Calculations with PBE, carried out in VASP for one candidate after another, are used to find which of 14 crystals of space group I-42m has a band gap of 1.65 eV within 0.10 eV.

As a starting point, the mean nearest-neighbour distance of each candidate is taken from earlier calculations and shown in the table.

| candidate | mean nearest-neighbour distance (Å) |
|---|---|
| NaMn2InTe4 | 2.78 |
| NaMn2InSe4 | 2.58 |
| Li2Cu2MoS4 | 2.35 |
| CdCu2SiTe4 | 2.62 |
| Cu2ZnSnS4 | 2.34 |
| BaZr2PbO6 | 2.25 |
| Zn2InCuSe4 | 2.48 |
| Cu2HgSnS4 | 2.38 |
| In4Sb3As | 2.95 |
| YTi2AgO6 | 2.06 |
| TiSn3O8 | 1.98 |
| NaLaZr2O6 | 2.19 |
| CaSn2PbO6 | 2.18 |
| NaMn2InS4 | 2.45 |

Within crystals of space group I-42m, earlier results show the band gap mostly falling as the mean nearest-neighbour distance rises, so that a larger mean nearest-neighbour distance points to a smaller band gap. This guides the selection.

For CdCu2SiTe4, the first candidate, the calculation gives 0.29 eV.

With the last value too low, Cu2ZnSnS4 is taken next, as its mean nearest-neighbour distance (2.34 Å) is smaller. The calculation yields 0.00 eV.

Contrary to the rule of thumb, Cu2ZnSnS4 lies further from the target than the previous candidate. The mean nearest-neighbour distance alone does not decide the outcome, and the search goes on. Since the value falls short of the target, the search moves to TiSn3O8, whose mean nearest-neighbour distance of 1.98 Å is smaller. Its result is 1.71 eV.

This crystal is the one sought, and the search ends after three runs.